The goal is an elastic constant C12 of 6 GPa, within 1 GPa. There are 10 crystals that contain selenium to choose from, and each is calculated with r2SCAN+rVV10 in the unnamed code only when needed. The table below lists the volume per atom of every candidate, taken from earlier calculations.

| candidate | structure | volume per atom (Å³) |
|---|---|---|
| Hf3Te5Se | R3 | 30.1 |
| In2SeS | P-3m1 | 27.9 |
| GaCuSe2 | P-4m2 | 21.5 |
| CdSn2Se2S | P3m1 | 24.6 |
| WMoSe4 | P-6m2 | 20.7 |
| Se2C | Pa-3 | 29.4 |
| SnSeS | P3m1 | 24.7 |
| GaIn3Se3S | P3m1 | 27.4 |
| TaSe2 | CdI2 type | 22.1 |
| Ge2SeS | R-3m | 20.6 |

In earlier results for crystals that contain selenium, crystals with a larger volume per atom mostly show a lower elastic constant C12. That is the rule used here to select candidates.

We start with GaIn3Se3S. Its elastic constant C12 comes out as 26 GPa. Since the result is too high, we pick a crystal with a larger volume per atom, namely Se2C (29.4 Å³), and get 6 GPa. Here the search ends, since this is the crystal we wanted.